## Adjustment of isotropic strain to reach a chosen band gap for CsPbCl3 (cubic perovskite)

Calculations with PBE in the unnamed plane-wave code serve to establish the isotropic strain at which CsPbCl3 (cubic perovskite) attains a band gap of 1.91 eV, within 0.02 eV. The available runs are restricted to the settings -3, -2.4, -1.8, -1.2, -0.6 and 0 %.

The initial run is made at 0 % and gives 2.21 eV. Because the initial run was made at the extreme setting and its value was too high, the search could continue in one direction only. At -1.2 % the value is 2.07 eV. A straight line through the last two runs reaches the target at about -2.57 %. The nearest available setting is -2.4 %, which gives 1.91 eV. This meets the target within the tolerance, and the search is concluded.